Adjusting biaxial strain in the (001) plane to reach a set density in W2MoSi4Ge2 (C2)

This search looked for the biaxial strain in the (001) plane that brought the density of W2MoSi4Ge2 (C2) to 9.93 g/cm³, with a tolerance of 0.02 g/cm³, using PET-OMAD-S in UPET. Runs were possible only at the following settings: -3.6, -2.4, -1.2 and 0 %.

The first run, at 0 %, gave 9.63 g/cm³.

Because stretching a crystal usually lowers its density, a result that was too low indicated which side to search next. The workflow ran -2.4 % and obtained 9.93 g/cm³.

The tolerance was met at this point, and the search ended.